This search looks for the biaxial strain in the (111) plane that brings the volume per atom of Si (diamond) to 19.731 Å³, within 0.060 Å³, using PBEsol in SIESTA 5.4.2. Runs are possible only at -2, -1, 0, +1 and +2 %.

At 0 % the result is 20.354 Å³. Stretching a crystal usually gives it more volume. With the current value too high, that points to −1 %, which gives 20.043 Å³. A straight line through the last two runs reaches the target at about −2.0 %. The nearest available setting is −2 %, which gives 19.734 Å³. Target reached within the tolerance after three runs, so no further runs are needed.